For AlP (wurtzite), the thickness of a film with (11-20) faces was sought at which the ionisation energy equalled 5.996 eV to within 0.020 eV. The runs used PBEsol in VASP. The set of settings at which runs could be made was restricted to 3.9, 7.7, 11.6 and 15.4 Å.

At 11.6 Å, the first run gave 5.782 eV. The value was below the target. Since one run gave no direction, a second run followed at 15.4 Å, giving 5.708 eV. The previous step moved away from the target, so the search turned to 3.9 Å, on the other side. This gave 6.009 eV. This met the tolerance, and no further runs were needed. In total, three runs were made.